**Finding the biaxial strain in the (0001) plane at which La2PN (R-3m) attains a chosen strain normal to the plane**

The aim here is to find at which biaxial strain in the (0001) plane the strain normal to the plane of La2PN (R-3m) comes to -0.4 %, within 0.1 %. I answer this with PBE calculations in the unnamed code. Calculations can be carried out only at the following settings: -1, -0.5, +0.5 and +1 %.

My first run used -1 % and gave a value of 0.8 %.
Given that a crystal that is stretched in a plane usually gets thinner across it, and that the value so far was too high, the appropriate next setting was -0.5 %. At this setting I found 0.4 %.
A straight line through the last two runs reaches the target at about +0.50 %. The nearest available setting is +0.5 %, which gave -0.4 %.
With this value inside the tolerance, I stopped the search after three runs in total.